# How the share of Ga replaced by Al sets the Young's modulus of LiGaO2 (P4/mmm)

Suppose we need the Young's modulus of LiGaO2 (P4/mmm) to be 300 GPa, to within 4 GPa. At which share of Ga replaced by Al does that happen? Calculations with PBEsol in VASP can tell us. Before you choose, check which settings are available. The calculations exist only for 0, 33.3, 66.7 and 100 %.

To begin, a run at 100 % yields 385 GPa. With the first run at the end of the range and its value too high, the settings on one side are all that is left. The run with 33.3 % gives 318 GPa. A straight line through the last two runs reaches the target at about 15 %. The nearest available setting is 0 %, which gives 301 GPa. Here the result matches the target of 300 GPa within the tolerance, and the search ends.